We have 11 crystals of space group P31m that contain sulfur. We want one with a lattice parameter a of 7.45 Å, give or take 0.02 Å. Each candidate is calculated separately with PET-MAD-S 1.6 in UPET 0.3.1.

The table below lists the mean atomic mass of every candidate. These values are already known.

```
candidate	mean atomic mass (u)
Mg6SeS5	32.09
Mg3Zn3CdHg5S12	73.71
Cs4Au6S5	124.92
Cd3Hg3TeSe2S3	110.06
GaIn2Cu3Se3S3	68.59
Mg3TeS2	44.11
Zn6Te3Se2S	80.42
Mg3Zn3Cd4Hg2S12	62.69
Ga2InCu3Se3S3	64.83
Mg3Zn6Cd3Se11S	70.97
Zn6Te3SeS2	76.51
```

Earlier results for crystals of space group P31m that contain sulfur show a trend. Those with a higher mean atomic mass mostly have a larger lattice parameter a. We use this to guide our choice. First we calculate Mg3Zn6Cd3Se11S. The result is 7.12 Å. This falls short of the target. Next we look for a higher mean atomic mass. We take Zn6Te3Se2S, whose mean atomic mass is 80.42 u. It yields 7.14 Å. The result is below what we want. We turn to Cd3Hg3TeSe2S3, which has a higher mean atomic mass of 110.06 u. Its calculation gives 7.48 Å. After three runs, the search has not found the crystal it was looking for. The search rule and the results so far both point to a mean atomic mass between 80.42 u and 110.06 u. We checked the remaining candidates against this range. None of them falls inside it. For comparison, the closest result was 7.48 Å, for Cd3Hg3TeSe2S3.